# Finding a target longitudinal speed of sound among crystals of space group R-3m

Using SIESTA with PBEsol+D3, candidates from 8 crystals of space group R-3m are calculated one by one until one has a longitudinal speed of sound of 4.41 km/s within 0.10 km/s. Listed below: the known mean atomic mass of all candidates.

```
candidate  mean atomic mass (u)
LiInS2                    46.47
NaAgBr2                   72.67
MgGeN2                    31.24
Ca2AsCl                   47.63
SrMgSe2                   67.47
LiInO2                    38.44
Ca2AsBr                   58.75
AlCuO2                    30.63
```

For crystals of space group R-3m, a higher mean atomic mass has mostly gone with a lower longitudinal speed of sound in earlier results. The choice is guided by that.

The first candidate is LiInO2, and its longitudinal speed of sound comes out as 5.46 km/s.

Too high. Turning to a higher mean atomic mass, the next candidate is Ca2AsCl (47.63 u), which gives 4.76 km/s.

Since the result exceeds the target, Ca2AsBr follows, with a higher mean atomic mass of 58.75 u, and yields 4.47 km/s.

This crystal is the one sought, matching 4.41 km/s. The search ends after three runs.